Here the question was which of 14 crystals that contain zirconium reaches a minimum direct gap of 0.81 eV, to within 0.05 eV. The candidates were done one after another with LAK in VASP. Before these calculations, the structures were relaxed with r2SCAN+D3(BJ), which is a different method from the one used for the values here. The mean atomic mass of every candidate was known beforehand. Here it is:

```
candidate	structure	mean atomic mass (u)
Zr2HfSnSe8	Cm	92.6
ZrSe2	CdI2 type	83.1
ZrS2	CdI2 type	51.8
ZrBrN	Pmmn	61.7
ZrHfSnSe6	P3m1	95.8
ZrHfSnS6	P3m1	64.5
ZrSe2	P2_1/c	83.1
ZrSeS	C2/m	67.4
ZrSe2	P4_2/nmc	83.1
ZrSnSe4	P-3m1	87.6
ZrPtSn2Se8	P2/m	96.3
Zr3HfS8	C2/m	59.1
ZrGeTe4	Cmc2_1	112.4
ZrSn3Se8	P-3m1	89.9
```

For crystals that contain zirconium, earlier results suggest a trend: the mean atomic mass and the minimum direct gap tend to move in opposite directions, so those with a higher mean atomic mass mostly have a smaller minimum direct gap. This guides which one to pick.

Starting with ZrS2, the calculated minimum direct gap is 1.97 eV. The value is too high. Going to a higher mean atomic mass leads to ZrSnSe4 at 87.6 u, which gives 1.51 eV. That is too high, so the next candidate should have a higher mean atomic mass: ZrGeTe4, with a mean atomic mass of 112.4 u. It gives 0.62 eV. The value is too low. Going to a lower mean atomic mass leads to ZrPtSn2Se8 at 96.3 u, which gives 0.81 eV. That is close enough to 0.81 eV, so the search stops with this crystal.